**Which biaxial strain in the (10-10) plane gives ZnCdSn2O6 (R3) the band gap we want**

Here's the question. At what biaxial strain in the (10-10) plane does the band gap of ZnCdSn2O6 (R3) reach 1.266 eV, within 0.004 eV? We answer it with LDA calculations in VASP. We can't pick any setting we like. We can run at -1.5, -0.75, 0, +0.75 and +1.5 %, and only there.

First run: 0 %. Result: 1.337 eV. The value is too high. To see which way it moves, we need a second run. At +1.5 % it's 1.264 eV. That is inside the tolerance. We end the search after two runs.